Tuning the volume per atom of MoS2 (P6_3/mmc) through the strain along [1-100] under uniaxial stress

The volume per atom of MoS2 (P6_3/mmc) is to be brought to 17.042 Å³, within 0.020 Å³, by choice of the strain along [1-100] under uniaxial stress. Runs at several settings are calculated with PBE+D3(BJ) in VASP. No settings other than -2, -1, 0, +1 and +2 % are accessible for the runs.

The first run is made at 0 %, and 17.265 Å³ is obtained.

Because stretching a crystal usually gives it more volume, a value that is too high indicates on which side the next setting should lie. The setting −2 % was taken and yielded 17.047 Å³. This result is accepted, as it falls within the tolerance of the target. The search required two runs.